The aim is to identify, from 8 crystals that contain bromine, a crystal whose formation energy equals −1.855 eV/atom with a tolerance of 0.070 eV/atom. Candidates are calculated one after another with MS2 in GPAW.

Previously computed values of the mean nearest-neighbour distance are collected for all candidates in the following table.

```
candidate	mean nearest-neighbour distance (Å)
Ag3BrCl2 (P-6m2)	2.79
Na3BrCl2 (P-6m2)	2.85
CuBr (Pa-3)	2.46
CuBr (zinc blende)	2.45
CuAgBr2 (P-4m2)	2.52
CuBr (wurtzite)	2.44
K3BrCl2 (P-6m2)	3.18
Li3BrCl2 (P-6m2)	2.60
```

Previous results for crystals that contain bromine reveal an inverse correlation: those with a larger mean nearest-neighbour distance mostly exhibit a lower formation energy. This informs the order of evaluation.

1. The first candidate, CuBr (Pa-3), gives a formation energy of −0.139 eV/atom.
2. As this exceeds the target, a crystal with a larger mean nearest-neighbour distance is chosen next: Na3BrCl2, with 2.85 Å, which gives −1.832 eV/atom.

This crystal thus satisfies the target, and the search ends after two runs in total.